**Matching a target band gap among crystals with the wurtzite structure**

The search covers 9 crystals with the wurtzite structure. The goal is a band gap of 1.354 eV, within 0.050 eV. Each candidate is calculated in turn with optB88-vdW in CP2K 2026.2. The mean atomic mass of each candidate is already known:

| candidate | mean atomic mass (u) |
|---|---|
| HgSe | 139.8 |
| SnC | 65.4 |
| GaN | 41.9 |
| InN | 64.4 |
| BP | 20.9 |
| AlSb | 74.4 |
| CuH | 32.3 |
| BSb | 66.3 |
| CdSe | 95.7 |

For crystals with the wurtzite structure, earlier results link mean atomic mass and band gap. A higher mean atomic mass usually comes with a smaller band gap. The next candidate is chosen on this basis. The first calculation, for AlSb, gives 1.058 eV. That is too low. The next candidate has a lower mean atomic mass. It is SnC, at 65.4 u, and it gives 1.238 eV. Joining the last two results with a straight line gives a target mean atomic mass of about 59.6 u. Next is InN, the closest left at 64.4 u. It gives 0.000 eV. The result for InN moved away from the target, against the rule of thumb. So the mean atomic mass is not all that counts. The search goes on. With the value too low, BP follows, having a lower mean atomic mass of 20.9 u. It gives 1.333 eV. This is the crystal that was sought. The search ends.